# Selection among crystals that contain tin by transverse speed of sound

This entry searches 12 crystals that contain tin for a transverse speed of sound of 1.902 km/s. A deviation of 0.080 km/s is accepted. Each candidate is calculated in turn with PET-OMAD-S in UPET. Each candidate has a mean nearest-neighbour distance from earlier calculations. These values are collected in the table.

```
candidate             structure  mean nearest-neighbour distance (Å)
SnTe                  rock salt                               3.1403
Zn2SnPbSb2As2                P1                               2.5588
Si4SnC5                   I-4m2                               1.9226
Ge4SnPb                    P3m1                               2.5687
LiMgRhSn                  F-43m                               2.7448
Si3GeSnPb3                   Cm                               2.5479
MgAgSn             half-Heusler                               2.7903
AlSnBrN2                  I-4m2                               2.0324
SrSnO3         cubic perovskite                               2.1975
SnSe                  rock salt                               2.9732
Sr6SnO8                   Fm-3m                               2.3419
CuAg4AuSn6                  R-3                               2.7329
```

The choice of candidate follows a rule for crystals that contain tin. In earlier results, a larger mean nearest-neighbour distance mostly came with a lower transverse speed of sound. For Si4SnC5, the first candidate, the transverse speed of sound is 5.879 km/s. The target is lower. Hence SnSe is tried, whose mean nearest-neighbour distance is larger at 2.9732 Å. Its value is 1.900 km/s. With this result the search is complete after two runs. This crystal is the answer.